The lattice parameter a of CaTe (rock salt) depends on the pressure. Which pressure gives 6.3275 Å, within 0.0050 Å? rev-vdW-DF2 calculations in VASP 6.6.1 are used to find out. Runs are available only at 0, 0.5, 1 and 1.5 GPa.

The first run is at 0 GPa. It gives 6.3386 Å. So far the value is too high. The search moves to 0.5 GPa because pressure usually shortens the lattice parameters. Result: 6.3128 Å. No available setting hits 6.3275 Å. Between 0 GPa and 0.5 GPa the result crosses the target, but both ends fall outside the tolerance. Nearest: 0 GPa, 6.3386 Å. Straight-line estimate: about 0.22 GPa.